We want a crystal with an ionisation energy of 4.28 eV, give or take 0.08 eV, from a set of 10 films with (010) faces. Each candidate gets its own PBEsol+D3(BJ) calculation in SIESTA. The geometries used here had been relaxed with PBEsol first.

From earlier calculations, we already know the band gap of every candidate. The table lists them.

| candidate | crystal structure | film | band gap (eV) |
|---|---|---|---|
| ZnCd3Se4(010) | Cm | 8.4 Å | 1.855 |
| GaIn3N4(010) | Cm | 5.2 Å | 0.510 |
| Al2B2SbAs3(010) | Cm | 9.3 Å | 0.476 |
| In2Ag3BiO6(010) | C2/m | 5.1 Å | 1.160 |
| Ga4InSb4P(010) | Cm | 8.6 Å | 0.755 |
| Mg3ZnO4(010) | C2/m | 7.5 Å | 1.424 |
| Si2N2O(010) | Cmc2_1 | 5.5 Å | 2.669 |
| Cd2SeS(010) | Pmc2_1 | 7.3 Å | 1.498 |
| SiGeO4(010) | Cmmm | 12.3 Å | 2.261 |
| Na3AlGeSe(010) | Ima2 | 6.9 Å | 0.724 |

For films with (010) faces, the band gap and the ionisation energy have mostly risen together in earlier results. So we pick candidates with that in mind. Candidate one is Na3AlGeSe(010), which gives 2.24 eV. That is below the target. A crystal with a larger band gap should help, so ZnCd3Se4(010) (1.855 eV) is next, giving 5.83 eV. Drawing a straight line through the last two results, the target should lie near a band gap of 1.367 eV. The closest remaining candidate is Mg3ZnO4(010) (1.424 eV), which gave 4.33 eV. That matches 4.28 eV within the tolerance, so this is our crystal.